**Finding the biaxial strain in the (0001) plane at which ScAlGa2O6 (R3) reaches a set density**

Question: at which biaxial strain in the (0001) plane does the density of ScAlGa2O6 (R3) reach 4.92 g/cm³, within 0.02 g/cm³? I answer it with PBE calculations in VASP. My calculations are restricted to -3, -1.5, 0, +1.5 and +3 %, so the answer has to come from those runs.

Starting point: -3 %, giving 5.21 g/cm³. The last result is too high, and stretching a crystal usually lowers its density. I therefore chose -1.5 % as the next setting. Result: 5.11 g/cm³. A straight line through the last two runs reaches the target at about +1.4 %. The nearest available setting is +1.5 %, which gives 4.92 g/cm³. That is inside the tolerance, and I need no further runs.

The table below gives every run in the order it was made.

```json
[
  {"strain (%)": -3, "density (g/cm³)": 5.21},
  {"strain (%)": -1.5, "density (g/cm³)": 5.11},
  {"strain (%)": 1.5, "density (g/cm³)": 4.92}
]
```